Question: at which share of Si replaced by Ge does the volume per atom of Ca3SiO (Imma) come to 20.33 Å³, within 0.01 Å³? I answer it with SevenNet-0+D3(BJ) calculations in SevenNet. My choice is limited to 0, 25, 50, 75 and 100 %.

At 25 % the result is 20.37 Å³.

That is above the target. I cannot yet tell the direction, so I run 75 % as well. Result: 20.45 Å³.

The step went the wrong way. At 0 %, on the other side, I get 20.30 Å³.

No setting meets the tolerance. The target lies between the results of 0 % and 25 %, but neither is close enough. The closer one is 0 %, with 20.30 Å³. A straight line between the two results reaches 20.33 Å³ at about 11 %.